# Selecting one of the crystals that contain phosphorus by its bulk modulus

We looked for a crystal with a bulk modulus of 8.30 GPa, within 2.00 GPa, among 11 crystals that contain phosphorus. Each candidate was calculated in turn with MACE-MPA-0 in MACE 0.3.16. For each candidate, the volume per atom was available from previous calculations, as the table shows.

| candidate | structure | volume per atom (Å³) |
|---|---|---|
| VMnP | P4/nmm | 11.8 |
| Al2In2SbP3 | Pm | 25.4 |
| AlIn4SbP4 | Cm | 26.9 |
| In6As5P | Cm | 29.1 |
| Ga2PN | Pmn2_1 | 16.0 |
| Zn3SiGe2P6 | C2 | 20.3 |
| InTlP2 | R3m | 27.3 |
| Al5AsP3N | R3m | 19.1 |
| ZrP2S6 | Fdd2 | 28.5 |
| Li4Mg4As3P | P-43m | 19.5 |
| Al8Sb4AsP3 | R3m | 25.1 |

In choosing among the candidates, use was made of earlier results for crystals that contain phosphorus: those with a larger volume per atom had mostly shown a lower bulk modulus.

1. A first calculation, for VMnP, gave a bulk modulus of 179.15 GPa.
2. Too high a value led to ZrP2S6, whose volume per atom of 28.5 Å³ was larger. The calculation gave 7.55 GPa.

This crystal was therefore the one sought, and the search ended after two runs.